In2Se3 (P6_1) and biaxial strain in the (0001) plane: a step-by-step search for a wanted density

Here we search for the biaxial strain in the (0001) plane that brings the density of In2Se3 (P6_1) to 5.34 g/cm³, to within 0.01 g/cm³. Each trial is a calculation with PET-MAD-S 1.6+D3(BJ) in UPET 0.3.1. Only -1, -0.5, 0, +0.5 and +1 % are available as settings for the runs, and any answer must be chosen from among them.

At 0 %, the starting point of the search, the result is 5.40 g/cm³.

Because the current value is too high, we need to push it the other way. Here a basic physical fact helps: stretching a crystal usually lowers its density. Following it, we choose +0.5 % and obtain 5.37 g/cm³.

From a linear estimate based on the latest two runs, the target should be reached at about +1.00 %. We choose +1 % as the nearest setting and obtain 5.34 g/cm³.

That result is close enough to the target, 5.34 g/cm³, and the search ends after three runs.